This section reports on a search among 9 crystals that contain tantalum for one with a density of 8.759 g/cm³, with a tolerance of 0.200 g/cm³. Each candidate is calculated in turn with PBE in VASP. The mean atomic mass of each candidate is already known and is listed in the following table.

| candidate | structure | mean atomic mass (u) |
|---|---|---|
| Ta3Al3Ru2 | Pmm2 | 103.24 |
| ZrTa4WC6 | P3m1 | 89.24 |
| TaPO | P2_1/c | 75.97 |
| TaNiSi2 | Pmn2_1 | 73.95 |
| Ta7Co6 | R-3m | 124.63 |
| TiTa3NbC5 | Imm2 | 74.37 |
| TiTaNb4N6 | P3m1 | 57.04 |
| TaSi4C5 | P3m1 | 35.33 |
| TaWN2 | Pmc2_1 | 98.20 |

Earlier results for crystals that contain tantalum show that those with a higher mean atomic mass mostly have a higher density, and this guides the choice of candidates.

The first candidate is TaNiSi2, whose density comes out as 9.144 g/cm³. As the value is too high, the search moved to a lower mean atomic mass, taking TiTaNb4N6 (57.04 u). The outcome was 8.935 g/cm³. The result matches the target of 8.759 g/cm³, so this is the crystal that was looked for.